To determine at which biaxial strain in the (0001) plane the density of ZrHfMo2N4 (P-6m2) comes to 9.53 g/cm³ (within 0.03 g/cm³), we performed a series of PBE calculations with VASP 6.6.1. Runs can be carried out only at -2, -1, 0, +1 and +2 %, with no intermediate settings.

We began at 0 %, which yields 9.65 g/cm³. So far the value is too high. It is known that stretching a crystal usually lowers its density, and the search therefore continues with +1 %, for which we obtain 9.52 g/cm³. With this result inside the tolerance, the search stops, having taken two runs in total.